## Screening crystals of space group P3m1 by volume per atom

Here the task is to find, among 14 crystals of space group P3m1, a crystal with a volume per atom of 24.298 Å³, within 1.000 Å³. The volume per atom is calculated in VASP with PBEsol, candidate by candidate.

The search can draw on the mean atomic mass of each candidate, already known and given in the table below.

```
candidate	mean atomic mass (u)
MgCd2TeS2	73.5
Mg3Zn3Se5S	58.0
Si3Pb13	173.6
ScAlIn2As4	75.2
Al2NiAu	77.4
GaAuSe2	106.2
Sr3GeTe	92.6
SrSiCO	35.9
InPN2	43.5
Al3Ga5N8	33.9
YGa7P8	51.5
AlGaB2N4	21.8
Mg8SeS7	31.1
Co6Pt2SiGe3	82.5
```

Previous results for crystals of space group P3m1 show mean atomic mass and volume per atom rising mostly together, those with a higher mean atomic mass having a larger volume per atom. This guides the selection.

The search starts with AlGaB2N4, which gives 8.363 Å³.

The value falls short of the target, so the search moves to a higher mean atomic mass, taking GaAuSe2 (106.2 u). Its result is 25.127 Å³.

The value matches 24.298 Å³ within the tolerance, so this is the crystal sought.